### Tuning the volume per atom of MgB2 (P6/mmm) by pressure

At which pressure does the volume per atom of MgB2 (P6/mmm) come to 9.241 Å³, within 0.030 Å³? We answer this with PW91 calculations in VASP. Runs are available at 0, 3, 6 and 9 GPa and at no other setting.

The search begins at 9 GPa, which gives 9.076 Å³.

The value so far is too low. Since pressure lowers the volume per atom, the search moves to 6 GPa, which gives 9.236 Å³. This is within the tolerance, so the search ends.